# Finding the biaxial strain in the (0001) plane that gives Zn2Cd2SeS3 (P3m1) a chosen mean nearest-neighbour distance

The target is a mean nearest-neighbour distance of 2.3999 Å for Zn2Cd2SeS3 (P3m1), with a tolerance of 0.0020 Å. We vary the biaxial strain in the (0001) plane and calculate each setting with Stillinger-Weber in LAMMPS 22 Jul 2025. We can run the calculation at -3, -1.5, 0, +1.5 and +3 %, and at no other setting.

The first run, at +1.5 %, gives 2.4211 Å. The result so far is too high, and stretching a crystal usually moves its atoms apart. On that basis the search continues with 0 %, which returns 2.4114 Å. Drawing a straight line through the last two results, we expect the target at about -1.8 %. The nearest setting we can use is -1.5 %, and it gives 2.4005 Å. Since this is within the tolerance, we stop here.